Biaxial strain in the (001) plane as a means to set the in-plane stress of Si2GeO6 (C2)

This section finds the biaxial strain in the (001) plane at which Si2GeO6 (C2) has an in-plane stress of -1.180 GPa, within 0.200 GPa. The runs use PBE in VASP. The calculations cover only the settings -2, -1, +1 and +2 %.

The search starts at +2 %. This gives 1.463 GPa. The next run uses -1 % and gives -0.777 GPa. This choice follows from the last result, which was too high, and from the fact that more stretching needs more tensile stress.

By a linear estimate from the last two runs, the target lies at about -1.5 %. The next run is at -2 %, the closest setting. It gives -1.620 GPa. Between -2 % and -1 % there is no further setting. The target of -1.180 GPa falls between their results, but neither lies within the tolerance. So the search stops here. The closer one is -1 %, giving -0.777 GPa. A linear estimate places the target at about -1.5 %.

Every run described so far appears in the table below, in the order in which it was done.

\begin{tabular}{lr}
\hline
strain (\%) & in-plane stress (GPa) \\
\hline
2 & 1.463 \\
-1 & -0.777 \\
-2 & -1.620 \\
\hline
\end{tabular}